At which biaxial strain in the plane normal to [001] does the volume per atom of MgB2 (P6/mmm) come to 10.24 Å³, within 0.04 Å³? We answer this with r2SCAN runs in the unnamed code. The only settings we can calculate are -1.13, -0.61, 0, +0.42, +4.22 and +4.84 %.

We begin with 0 %, which yields 9.55 Å³. So far the value is too low, and stretching a crystal usually gives it more volume. This points to +4.22 % as the next setting. It gives 10.25 Å³. This meets the target of 10.24 Å³, so no further runs are needed. We interpolate between runs and find that exactly 10.24 Å³ corresponds to about +4.160 %.